### The band gap of crystals that contain selenium and the choice of one crystal to match a target

Using r2SCAN+D4 in VASP 6.6.1, we calculated the band gap of one candidate at a time, looking among 11 crystals that contain selenium for a value of 1.24 eV within 0.07 eV. Before these calculations, the crystal structures had been relaxed with PBEsol.

For every candidate, the mean atomic mass had been known beforehand. The table below gave it.

```
candidate      structure  mean atomic mass (u)
Hg5TeSe4           I-4m2                   145
La4Cu2AgAuSe8         P2                   101
Cd4HgSe5             R3m                   105
BiSb3Te4Se2           Cm                   124
CdSe            wurtzite                    96
ZnSe            wurtzite                    72
Bi2SeO2           I4/mmm                   106
NaLiSe2         P6_3/mmc                    47
La2CuAgSe4          Pma2                    96
AlGa2InSe6            R3                    76
Cd3Se3O10           P2_1                    46
```

For crystals that contain selenium, earlier results indicated that a higher mean atomic mass mostly went with a smaller band gap. We used this to choose among the candidates. We began with Cd3Se3O10 and obtained 3.76 eV. Being too high, the result led to the choice of BiSb3Te4Se2, a crystal with a higher mean atomic mass of 124 u, which yielded 0.21 eV. Drawing a straight line through the last two results, we estimated that the target lay at a mean atomic mass of about 101 u. The closest remaining candidate was La4Cu2AgAuSe8 (101 u), which gave 1.27 eV. This crystal fell within the tolerance, so the search was complete after three runs.